Which of 12 crystals of four elements has a mean nearest-neighbour distance of 2.535 Å, within 0.030 Å? Candidates are calculated one by one, using SevenNet-l3i5+D3(BJ) in SevenNet 0.13.0. The mean atomic mass of each candidate is already known and is listed below.

<table>
<tr><th>candidate</th><th>structure</th><th>mean atomic mass (u)</th></tr>
<tr><td>Ca2TiSiO6</td><td>P4/mmm</td><td>25.21</td></tr>
<tr><td>AlInSbP</td><td>Pmm2</td><td>73.63</td></tr>
<tr><td>CdHgTeSe</td><td>R3m</td><td>129.89</td></tr>
<tr><td>KNaPdF4</td><td>Fmm2</td><td>34.93</td></tr>
<tr><td>MgZn2Cd3Te6</td><td>P3m1</td><td>104.82</td></tr>
<tr><td>ScPb2SbO6</td><td>Amm2</td><td>67.71</td></tr>
<tr><td>Si2Sb2Te3S3</td><td>P1</td><td>77.87</td></tr>
<tr><td>Ga6In2Te3Se5</td><td>P3m1</td><td>89.10</td></tr>
<tr><td>Ba2SnPbF8</td><td>P4mm</td><td>62.71</td></tr>
<tr><td>AlGaIn2O6</td><td>P-6m2</td><td>42.23</td></tr>
<tr><td>GdY3Sc4O12</td><td>Pm</td><td>39.79</td></tr>
<tr><td>Al2In3As3P2</td><td>R3m</td><td>68.51</td></tr>
</table>

In crystals of four elements, earlier calculations show the mean nearest-neighbour distance tending to be larger when the mean atomic mass is higher. Candidates are chosen with this in mind.

Starting with Al2In3As3P2, the mean nearest-neighbour distance comes out at 2.469 Å. Next comes Si2Sb2Te3S3, chosen for its higher mean atomic mass of 77.87 u because the last result was too low, and it yields 2.382 Å. Contrary to the rule of thumb, Si2Sb2Te3S3 took the value further from the target, which shows that more than the mean atomic mass is involved. Next comes Ga6In2Te3Se5, chosen for its higher mean atomic mass of 89.10 u because the last result was too low, and it yields 2.551 Å. This is the crystal sought, and the search ends after three runs.